The question is which share of Se replaced by S brings the density of GaAgHg2Se4 (I-42m) to 6.323 g/cm³, within 0.030 g/cm³. Calculations with PBEsol in VASP answer it. Runs are possible only at 0, 25, 50, 75 and 100 %.

The search starts at 0 %. The result is 6.982 g/cm³. The first setting lay at the edge of the range. The resulting value was too high. The search could only continue in one direction. It continued with 50 %. The value there is 6.698 g/cm³. The last step helped but fell short. At 100 %, further along, the result is 6.338 g/cm³. This meets the target of 6.323 g/cm³ within the tolerance. The search stops after three runs.

For reference, each run from the steps above is listed here in sequence.

```
share replaced (%)  density (g/cm³)
0                             6.982
50                            6.698
100                           6.338
```